## The mean nearest-neighbour distance of V2SeS3 (single layer) as a function of biaxial strain in its plane

We searched for the biaxial strain in its plane that brought the mean nearest-neighbour distance of V2SeS3 (single layer) to 2.399 Å, to within 0.002 Å, using r2SCAN calculations in VASP 6.6.1. Only a fixed set of settings was available for the simulations: 0, +1, +2 and +4 %.

The search began at 0 %, which gave 2.379 Å. With the current value too low, the search drew on a basic fact: stretching a crystal usually moves its atoms apart. Following it, the next run was made at +2 % and gave 2.399 Å. The value was within the tolerance of the target, which ended the search after two runs.